Searching silicon vacancies in crystals that contain nitrogen for a wanted defect formation energy

Target: a defect formation energy of 10.18 eV, within 0.08 eV, among 9 silicon vacancies in crystals that contain nitrogen. Calculations are PBEsol in GPAW 26.7.0, one candidate per run. Earlier calculations give the following outward shifts of the neighbours for the candidates:

| candidate | crystal structure | defect | mean outward shift of neighbours (Å) |
|---|---|---|---|
| MgSiN2 | I-42d | Si vacancy, cell of 31 atoms | 0.33 |
| Si2GeN4 | Cc | Si vacancy (site 1 of 2), cell of 27 atoms | 0.08 |
| Si5GeN8 | R-3m | Si vacancy (4-fold site), cell of 27 atoms | 0.19 |
| SiGeN2O | Cm | Si vacancy, cell of 29 atoms | 0.09 |
| Si3Ge3N8 | P31c | Si vacancy, cell of 27 atoms | 0.11 |
| Si3GeSn2N8 | Pm | Si vacancy (site 3 of 3), cell of 27 atoms | 0.43 |
| Si3N4 | P31c | Si vacancy (site 1 of 2), cell of 27 atoms | 0.47 |
| Ge2SiN4 | P2_1/m | Si vacancy, cell of 27 atoms | 0.05 |
| ZrSi2Ge3N8 | R-3m | Si vacancy, cell of 27 atoms | 0.22 |

Earlier results for silicon vacancies in crystals that contain nitrogen show that those with a larger outward shift of the neighbours mostly have a lower defect formation energy. I use this to choose the next candidate.

1. Starting with the Si vacancy in ZrSi2Ge3N8, I get a defect formation energy of 9.95 eV.
2. That falls short, so I went to a smaller outward shift of the neighbours with the Si vacancy in Si3Ge3N8 (0.11 Å): 11.86 eV.
3. The linear estimate from the last two results is an outward shift of the neighbours of about 0.21 Å. The closest remaining candidate is the Si vacancy in Si5GeN8, at 0.19 Å, which gives 10.20 eV.

The Si vacancy in Si5GeN8 meets the target with 10.20 eV, after three runs.